Here we search for the biaxial strain in the (0001) plane that brings the mean nearest-neighbour distance of GaAlN2 (P3m1) to 1.937 Å within 0.001 Å, using PBE in VASP 6.6.1. Our choice is restricted to 0, +1.2, +2.4 and +3.6 %, because these are the only settings at which a run can be done.

We start at 0 % and obtain 1.922 Å. The current value is too low, and since stretching a crystal usually moves its atoms apart, we choose +1.2 % for the next run. It yields 1.931 Å. A straight line through the last two runs reaches the target at about +2.0 %. The nearest setting available is +2.4 %, and it gives 1.937 Å. This matches the target of 1.937 Å within the tolerance, so the search stops after three runs.